For Cd2SiGeP4 (I-4), the question was which share of P replaced by As would bring the transverse speed of sound to 2.57 km/s, within 0.03 km/s. Runs with PET-OMAD-S in UPET 0.3.1 were made to settle it. The available settings were 0, 25, 50, 75 and 100 %, and no calculations were made between or beyond them.

At 100 %, the first calculation gave 2.32 km/s. With the first run at the end of the available range and its result too low, every remaining candidate lay on one side. We took 50 % next and obtained 2.55 km/s. The value was within the tolerance of the target, which ended the search.